Solution: choosing the share of Ge replaced by Sn that gives CaGaGeH (P3m1) its wanted mean nearest-neighbour distance

The task is to find the share of Ge replaced by Sn at which CaGaGeH (P3m1) has a mean nearest-neighbour distance of 2.14 Å, within 0.01 Å. The runs use PBEsol in ABINIT. Results can be obtained for 0, 33.3, 66.7 and 100 %, and for no other settings.

At 33.3 %, the first run gives 2.09 Å. One run cannot tell which way raises the value, so the next is at 66.7 %. It gives 2.11 Å.

The value moved toward the target without reaching it. Going further, to 100 %, gives 2.14 Å. The search therefore ends here, after three runs, with a result close enough to 2.14 Å.